The question for Ti3Al2Mo3C4 (P-3m1) is at which pressure its lattice parameter a reaches 3.0223 Å, within 0.0030 Å. We answer it with PBEsol calculations in GPAW 26.7.0. Keep in mind that the calculations can only be done at 0, 4, 8 and 12 GPa.

The first run, at 0 GPa, gives 3.0412 Å.
So far the result is too high. We know that pressure usually shortens the lattice parameters, so that points to 8 GPa as the next setting. It gives 3.0061 Å.
A straight line through the last two runs reaches the target at about 4.3 GPa. The nearest available setting is 4 GPa, which gives 3.0231 Å.
That result is within the tolerance, which wraps up the search after three runs.